Among 9 crystals of space group P-43m, one with a band gap of 0.8 eV within 0.1 eV is sought. Candidates are calculated one after the other with PBE using PySCF 2.15.1. Structural relaxation had been carried out beforehand with PBEsol, and the resulting structures were used without further change.

Values of the mean atomic mass, available beforehand for every candidate, are collected in the table below.

\begin{tabular}{lr}
\hline
candidate & mean atomic mass (u) \\
\hline
Hg4SeS3 & 122 \\
ScB3N4 & 17 \\
AlB3N4 & 14 \\
Si4Ge3C & 43 \\
AlB3P4 & 23 \\
B4Sb3P & 55 \\
Zr3TiO8 & 37 \\
Al3InP4 & 40 \\
AlB3As4 & 45 \\
\hline
\end{tabular}

Among crystals of space group P-43m, a higher mean atomic mass has generally been found to accompany a smaller band gap in earlier results. The selection of candidates is guided accordingly. The calculation for AlB3P4, taken first, gives 1.0 eV. Since the result exceeds the target, the next candidate is chosen with a higher mean atomic mass. This is Zr3TiO8, with a mean atomic mass of 37 u, and its calculation yields 3.5 eV. With Zr3TiO8, the result diverged from the target in spite of the rule of thumb, which suggests that more than the mean atomic mass is involved. To lower the result, a candidate with a higher mean atomic mass is selected, namely Hg4SeS3 (122 u). It yields 0.0 eV. To raise the result, a candidate with a lower mean atomic mass is selected, namely B4Sb3P (55 u). It yields 0.8 eV. The deviation from the target lies within the tolerance. This crystal is accordingly the one sought, found after four runs.